Among 14 crystals that contain phosphorus, one with a shear modulus of 46.03 GPa within 3.00 GPa is sought. The calculations use PET-MAD-S 1.6 in UPET, one candidate at a time. From earlier calculations, volume per atom is already known for each candidate:

| candidate | structure | volume per atom (Å³) |
|---|---|---|
| CdPbP2 | I-42d | 27.0 |
| Sc2PBr2Cl | Pmmm | 24.8 |
| Al4AsP3 | Pmm2 | 21.1 |
| Al3GaPN3 | P1 | 12.6 |
| AlGa5As3PN2 | Pm | 18.1 |
| Cu4SiSn3P8 | C2 | 20.2 |
| Ga2In2SbAsP2 | Cm | 25.6 |
| Lu4Bi3P | Pm-3m | 27.1 |
| Na3Li3P2 | P3m1 | 19.1 |
| Al6SbAs3P2 | P31m | 23.1 |
| TaWMoP3 | P3m1 | 14.9 |
| AlIn4Sb3P2 | R3m | 30.0 |
| Ga10SbAs2P7 | Pm | 21.5 |
| Al3AsPN | Imm2 | 17.2 |

For crystals that contain phosphorus, earlier results indicate that shear modulus mostly falls where volume per atom is larger. The search uses this to pick candidates.

A first calculation on TaWMoP3 yields 120.55 GPa.

Since the result is above the target, Lu4Bi3P is chosen next for its larger volume per atom of 27.1 Å³. Its result is 38.40 GPa.

Next, Ga2In2SbAsP2 is chosen, since its volume per atom of 25.6 Å³ lies nearest to the 26.0 Å³ given by a straight line through the last two results. It gives 32.66 GPa.

That is further from the target than before, so the volume per atom of Ga2In2SbAsP2 did not predict it well. The search continues. Since the result is too low, Al6SbAs3P2 is chosen next for its smaller volume per atom of 23.1 Å³, and it gives 39.88 GPa.

Joining the last two results by a straight line gives a volume per atom of about 21.0 Å³. Al4AsP3, with 21.1 Å³, is nearest among those left and yields 45.66 GPa.

The search is complete after five runs, since this crystal meets the target.